On the biaxial strain in the (001) plane required for a given maximum atomic spin moment in Sr2TiRuO6 (P4/mbm)

At which biaxial strain in the (001) plane does the maximum atomic spin moment of Sr2TiRuO6 (P4/mbm) reach 0.81 μB, within 0.03 μB? This was determined by PBE calculations in VASP 6.6.1. Results can be obtained at -2, -1, 0, +1 and +2 %, but not at intermediate or further settings.

The value obtained at 0 %, the starting point, is 1.23 μB. This is above the target. Since a single run does not show which direction to take, a second run is made at +2 %, giving 1.37 μB. As the previous step moved away from the target, the search turns to -1 %, on the opposite side. The result is 0.89 μB.

Continuing beyond the last setting to -2 % gives 0.80 μB, as the previous step had not gone far enough. As this lies within the tolerance around the target value, 0.81 μB, the search stops here after four runs. Between the runs, interpolation gives about -1.89 % as the setting for precisely 0.81 μB.